## Dependence of the mean nearest-neighbour distance of CuAuSn2 (P-3m1) on strain along [0001] under uniaxial stress

Calculations with PBEsol in VASP were used to find the strain along [0001] under uniaxial stress at which CuAuSn2 (P-3m1) has a mean nearest-neighbour distance of 2.6348 Å, within 0.0040 Å. No setting other than -3, -1.5, 0, +1.5 and +3 % is accessible to the calculations.

The first run, at +1.5 %, gave 2.6868 Å.
So far the result is too high. It is known that stretching a crystal usually moves its atoms apart. The search therefore moves to 0 %. There the value is 2.6681 Å.
A straight line through the last two runs reaches the target at about -2.7 %. The nearest available setting is -3 %, which gave 2.6322 Å.
This meets the tolerance. In total, the search required three runs.